Which of the 13 crystals of space group P4/mmm has a longitudinal speed of sound of 4.482 km/s? A result within 0.090 km/s is accepted, and the longitudinal speed of sound is obtained for each candidate separately from PET-OMat-S calculations in UPET 0.3.1. The mean nearest-neighbour distance of each candidate is known from earlier calculations and is listed in the table below.

| candidate | mean nearest-neighbour distance (Å) |
|---|---|
| NiPt | 2.6377 |
| Mn2ZnCd | 2.7054 |
| Sc2V2CuPt | 2.7443 |
| Mg2Mn6CN | 2.0935 |
| Ta2NbMo3 | 2.7982 |
| TiAl4Ag2Mo | 2.7274 |
| NbWC2 | 2.2153 |
| In2Co | 2.6832 |
| Al3Cu | 2.6633 |
| AlNi | 2.4992 |
| CdSnSeO2 | 2.3284 |
| MgPbS2 | 2.8478 |
| ZrHfN2 | 2.2821 |

Among crystals of space group P4/mmm, a larger mean nearest-neighbour distance has mostly been found to go with a lower longitudinal speed of sound. The choice of candidates is guided accordingly. The first candidate chosen is Mn2ZnCd. Its longitudinal speed of sound is calculated as 4.200 km/s. A value below the target calls for a crystal with a smaller mean nearest-neighbour distance. The choice falls on NiPt (2.6377 Å), which yields 4.531 km/s. This crystal is therefore the one sought, and the search is ended.